This report tracks a search: we vary the pressure for Ge3SnTe2S2 (P4/mmm) until its mean nearest-neighbour distance reaches 2.8064 Å within 0.0010 Å, calculating with PBEsol in VASP. At present the workflow accepts just the settings 0, 0.5, 1, 1.5 and 2 GPa.

The first result is 2.8300 Å, at 0 GPa. The current value is too high, and pressure usually brings the atoms closer together. The next run therefore uses 0.5 GPa and returns 2.8229 Å. A linear estimate from the last two runs puts the target near 1.66 GPa. We run the nearest available setting, 1.5 GPa, and get 2.8093 Å. The direction is right and the step too small. We go on to 2 GPa and get 2.8029 Å. The search ends without a match. Settings 1.5 GPa and 2 GPa are neighbours and enclose 2.8064 Å, yet both miss the tolerance. Of the two, 1.5 GPa gives the closer value, 2.8093 Å, and a linear estimate places the target near 1.73 GPa.